This study identifies, by calculation, the biaxial strain in the (001) plane required for the mean nearest-neighbour distance of MnRuO4 (Pmmm) to equal 1.8817 Å within 0.0030 Å. All runs use PBEsol as implemented in VASP. No settings other than -3, -2, -1 and 0 % were included in the calculations.

A first run is performed at 0 % and gives 1.9024 Å. The present value is too high. Because stretching a crystal usually moves its atoms apart, the appropriate next setting is -2 %, and this yields 1.8760 Å.

The results at -2 % and 0 % bracket the target. A run at -1 %, lying between the two, returns 1.8902 Å. Neither of the neighbouring settings -2 % and -1 % reproduces 1.8817 Å within the tolerance, although their results lie on either side of it. The closest value, 1.8760 Å, is that of -2 %. A linear estimate between the two places the target at about -1.6 %.

A chronological summary of all runs discussed above is provided in the table that follows.

```
strain (%)	mean nearest-neighbour distance (Å)
0	1.9024
-2	1.8760
-1	1.8902
```